# Finding the biaxial strain in the (001) plane that gives CaF2 (rutile) a chosen band gap

Using PBE in Quantum ESPRESSO 7.5, we look for the biaxial strain in the (001) plane that gives CaF2 (rutile) a band gap of 6.762 eV, within 0.005 eV. We are restricted to the settings 0, +1.2, +2.4 and +3.6 %, since these are the only ones for which calculations can be run.

A first calculation at +3.6 % yields 6.668 eV. Because the opening run used a setting at the end of the range and fell short, every remaining candidate lies on a single side of it. We take +1.2 % next and obtain 6.737 eV. Drawing a straight line through the last two results, we expect the target at about +0.3 %. The closest setting we can use is 0 %. It gives 6.765 eV. The target of 6.762 eV is thus met within the tolerance, and the search ends.